Si5SnC6 (P3m1): steering its in-plane stress with the biaxial strain in the (10-10) plane

The task is to find the biaxial strain in the (10-10) plane at which Si5SnC6 (P3m1) has an in-plane stress of 6.062 GPa, within 0.700 GPa. Calculations with r2SCAN, run in VASP 6.6.1, provide the answer. The available runs cover -1.5, -0.75, +0.75 and +1.5 % and nothing in between.

At -0.75 %, the first calculation yields -3.977 GPa. It is known that more stretching needs more tensile stress. With the current value too low, the search moves to +0.75 % and obtains 3.770 GPa. A straight line through the last two runs reaches the target at about +1.19 %. The nearest available setting is +1.5 %, which gives 7.334 GPa. The result for +0.75 % and the result for +1.5 % lie on either side of 6.062 GPa, and these two settings are neighbours, so nothing in between is available. Neither value is within the tolerance. The closest is 7.334 GPa, obtained with +1.5 %, and a straight line between the two results reaches the target at about +1.23 %.